Finding the biaxial strain in the (001) plane that gives BaCuF4 (Cmc2_1) the wanted density

For BaCuF4 (Cmc2_1), we search for the biaxial strain in the (001) plane that gives a density of 4.982 g/cm³, within 0.010 g/cm³. Each run uses MACE-MPA-0+D3(BJ) in MACE. We can run the calculations only at -1.5, 0, +1.5 and +3 %.

We start at -1.5 % and get 5.212 g/cm³. With the value too high, we turn to 0 %, because stretching a crystal usually lowers its density. This run gives 5.137 g/cm³. A straight line through the last two runs reaches the target at about +3.1 %. The nearest available setting is +3 %, which gives 4.976 g/cm³. That is close enough to the target of 4.982 g/cm³, and the search ends.